I had 9 crystals of two elements and wanted one with a density of 3.179 g/cm³, give or take 0.200 g/cm³. Using PBE in VASP, I calculated the density for one candidate after another. Here is the mean atomic mass of each candidate, known in advance:

| candidate | structure | mean atomic mass (u) |
|---|---|---|
| NbTe | CsCl type | 110.3 |
| SrSi4 | Cmmm | 40.0 |
| MoS | P6_3/mmc | 64.0 |
| GaMo | rock salt | 82.8 |
| Sr2Li | Cmcm | 60.7 |
| BeB | P6/mmm | 9.9 |
| Si2N | P4/mmm | 23.4 |
| Li3B | P6_3/mmc | 7.9 |
| NaOs | Pmmn | 106.6 |

For crystals of two elements, earlier results show a clear tendency: a higher mean atomic mass mostly comes with a higher density. I let this guide the choice.

1. I started with Li3B, which gives 1.107 g/cm³.
2. The result is below the target, so I picked Si2N, whose mean atomic mass is higher at 23.4 u. It gives 3.145 g/cm³.

With this, the search is over: this crystal is the one I was after.